## Searching crystals of space group R-3m for a wanted value of minimum direct gap

We searched among 9 crystals of space group R-3m for one with a minimum direct gap of 2.74 eV, within 0.10 eV, calculating the minimum direct gap of one candidate at a time with r2SCAN in VASP 6.6.1.

The mean atomic mass of each candidate was already known and was listed in the table below.

```
candidate   mean atomic mass (u)
Sc3Zn2InO8                 36.32
CdSn3S4                    74.60
LiAg7O4                    68.84
Mg2SeS                     39.91
Cs3K2AgSb2                103.54
Pb5Se2S3                  129.01
GeSnO4                     42.56
LaSiO                      61.00
Ca3ZnO4                    31.20
```

For crystals of space group R-3m, earlier results indicated that a higher mean atomic mass mostly went with a smaller minimum direct gap. We used this to choose among the candidates. For the first candidate, CdSn3S4, the calculation gave 0.16 eV. The last value fell short of the target, so Ca3ZnO4, with its lower mean atomic mass of 31.20 u, was calculated next, giving 3.93 eV. Drawing a straight line through the last two results, we estimated that the target lay at a mean atomic mass of about 44.90 u. The closest remaining candidate was GeSnO4 (42.56 u), which gave 2.81 eV. This crystal met the target within the tolerance, and the search ended after three runs.